Using the unnamed code at the PBEsol level, we searched for the strain along [100] under uniaxial stress giving Ti3SeS2 (Cm) a volume per atom of 14.89 Å³, within 0.01 Å³. The settings open to us are limited to -1.6, -0.8, 0, +0.8 and +1.6 %.

The run at 0 % comes out at 15.04 Å³. Stretching a crystal usually gives it more volume, as is well established. With the value too high, the search moves to −0.8 % and obtains 14.97 Å³. The last two points, joined by a straight line, meet the target at about −1.71 %. We used −1.6 %, the nearest setting, which gives 14.90 Å³. Close enough to 14.89 Å³, so the search is complete.